The task is to determine the biaxial strain in the (0001) plane that brings the mean nearest-neighbour distance of AlGaIn2O6 (R3) to 1.9315 Å ± 0.0010 Å, by calculations with PET-MAD-S 1.6 in UPET. Only the settings -3, -2, -1 and 0 % can be computed.

The search begins at 0 %, which gives 1.9516 Å.

The current result is too high, and stretching a crystal usually moves its atoms apart. This points to -1 % as the next setting. The run there gives 1.9417 Å.

By a linear estimate from the two most recent runs, the target lies at about -2.0 %. At -2 %, the nearest available setting, the result is 1.9322 Å.

This meets the tolerance. The search is complete.